### Dependence of the energy above the undeformed crystal of MoS2 (P6_3/mmc) on uniaxial strain along z

The task is to locate the uniaxial strain along z for which the energy above the undeformed crystal of MoS2 (P6_3/mmc) equals 2.4 meV/atom, with a tolerance of 0.2 meV/atom. All runs use PBE+D3(BJ) in the unnamed code. Because the runs were restricted to -3, -2.4, -1.8, -1.2 and −0.6 %, intermediate settings are not considered here.

At −1.2 %, the initial calculation yields 0.5 meV/atom. As the result is too low and the energy rises as the crystal is deformed further, the search moves to −1.8 %. That run gives 1.2 meV/atom. Although the last step went the right way, it fell short, so the next run is made further on at −3 %. It yields 3.7 meV/atom. Since the results at −3 % and −1.8 % bracket the target, −2.4 %, which lies between them, is tried next and yields 2.3 meV/atom. That value is acceptable, and the search is complete.